At which biaxial strain in the (001) plane does the minimum direct gap of HfTiO4 (Pc) come to 3.115 eV, within 0.004 eV? Calculations with PBE in Quantum ESPRESSO 7.5 are used to answer this. The geometries used here had been relaxed with PBEsol. Runs can be performed at -2.4, -1.6, -0.8 and 0 %, and at no other setting.

At 0 %, the first run yields 3.038 eV. The first run used the extreme setting at one end of the available range, and its value was already too low. Only settings on one side of it could therefore raise the value, and the next run used −1.6 %, which gave 3.097 eV.

From a straight line through the two latest runs, the target lies at about −2.09 %. The nearest setting available is −2.4 %. It gives 3.118 eV. This meets the target within the tolerance. In total, three runs were needed.